Goal: find the pressure at which Mo (bcc) has a product of resistivity and mean free path of 5.94 ×10⁻¹⁶ Ω m² within 0.01 ×10⁻¹⁶ Ω m², using r2SCAN calculations in the unnamed code. Sampling is restricted to 0, 2.5, 5, 7.5 and 10 GPa, with nothing in between.

Starting at 0 GPa yields 6.24 ×10⁻¹⁶ Ω m². Starting from an extreme setting gave a value that was too high. That leaves settings on one side only, and 5 GPa comes next, with a result of 6.09 ×10⁻¹⁶ Ω m².

A straight line through the last two runs reaches the target at about 10.0 GPa. The nearest available setting, 10 GPa, gives 5.94 ×10⁻¹⁶ Ω m². This falls within the tolerance, so the search for 5.94 ×10⁻¹⁶ Ω m² ends with three runs.